The task is to find the biaxial strain in the (001) plane at which HfGe2SnO8 (Cmm2) has a band gap of 1.71 eV, to within 0.01 eV. Each run uses PBEsol in VASP. Runs can only be done at 0, +0.75, +1.5 and +2.25 %. Nothing in between is available.

Starting at 0 %, the calculation returns 1.79 eV.

With the first run at an extreme setting giving too high a value, there was only one way to go, and +1.5 % was run next, giving 1.64 eV.

From a linear estimate through the last two points, the target lies near +0.80 %. The closest available setting, +0.75 %, yields 1.71 eV.

This lies within the tolerance, and the search ends.